This page records a search for the biaxial strain in the (10-10) plane that brings the mean nearest-neighbour distance of InBP2 (R3m) to 2.1477 Å (tolerance 0.0030 Å), using PBE as implemented in VASP. The setting may take the values -3, -1.5, 0, +1.5 and +3 % and no others.

The value obtained at 0 %, the starting point, is 2.1707 Å. So far the value is too high. It is known that stretching a crystal usually moves its atoms apart. The search therefore continues with -1.5 %, and the result is 2.1538 Å. The previous step approached the target without reaching it. A run further along, at -3 %, gives 2.1375 Å. The results for -3 % and -1.5 %, which are neighbours among the available settings, lie on opposite sides of 2.1477 Å, and neither is within the tolerance. The closest result is that of -1.5 %, namely 2.1538 Å. Drawing a straight line between the two results, the target is met at about -2.1 %.